## Screening crystals that contain bismuth for a target band gap

The search looks among 9 crystals that contain bismuth for one with a band gap of 0.8 eV, to within 0.1 eV. Candidates are calculated one after the other with RPBE+D3 in VASP 6.6.1.

Earlier calculations provide the volume per atom for all candidates, shown in the table.

| candidate | volume per atom (Å³) |
|---|---|
| Bi2TeSeS (Pm) | 30.50 |
| CaLiBi (P4/nmm) | 26.90 |
| BiClO (P4/nmm) | 19.61 |
| LiMgBi (P4/nmm) | 23.04 |
| Ag3Bi2SbS6 (P-3m1) | 22.19 |
| GaBi (zinc blende) | 33.06 |
| Bi2Te2Se (P2/m) | 33.56 |
| BiBrO (P4/nmm) | 21.91 |
| BiIO (P4/nmm) | 25.64 |

In earlier results for crystals that contain bismuth, volume per atom and band gap have mostly moved in opposite directions, a larger volume per atom going with a smaller band gap. This helps decide which candidate to try.

The first candidate is Bi2TeSeS, with a band gap of 0.6 eV. To bring the value up, a crystal with a smaller volume per atom is chosen: CaLiBi, at 26.90 Å³. It gives 0.8 eV. This is the crystal the search was looking for, found after two runs.